I am looking for the pressure at which the minimum direct gap of AlGaIn2O6 (R3) comes to 2.017 eV (within 0.020 eV), using PBE in the unnamed code. For this question I am limited to the settings 0, 2.5, 5, 7.5 and 10 GPa, and I cannot place runs between them.

I started at 7.5 GPa, which gives 2.256 eV. The value is above the target, and with a single point I cannot tell which way to move. I tried 10 GPa next and got 2.326 eV. Fitting a line to the last two runs puts the target at about -1.0 GPa, so I went to 0 GPa as the nearest setting. It gives 2.005 eV. With that, the target of 2.017 eV is met within the tolerance, after three runs in total.